The search seeks, among 8 crystals of space group P-4m2, one with a band gap of 1.57 eV to within 0.05 eV, calculating each candidate in turn with GLLB-SC in GPAW. Before these calculations, the structures were relaxed with LDA. The mean atomic mass of each candidate is already known:

| candidate | mean atomic mass (u) |
|---|---|
| GaAlAs2 | 61.64 |
| Al2AsP | 39.96 |
| Al3InSb4 | 85.35 |
| ZrHf3O8 | 62.89 |
| GaAlP2 | 39.66 |
| AlInAs2 | 72.91 |
| Al3GaSb4 | 79.71 |
| CdZnS2 | 60.48 |

Among crystals of space group P-4m2, a higher mean atomic mass has mostly gone with a smaller band gap in earlier results. The choice of candidates follows this rule. CdZnS2 is taken first and gives 2.92 eV. The value is too high. Al3GaSb4 is calculated next, because its mean atomic mass of 79.71 u is higher. The result is 1.54 eV. It is thus the crystal sought, found after two runs.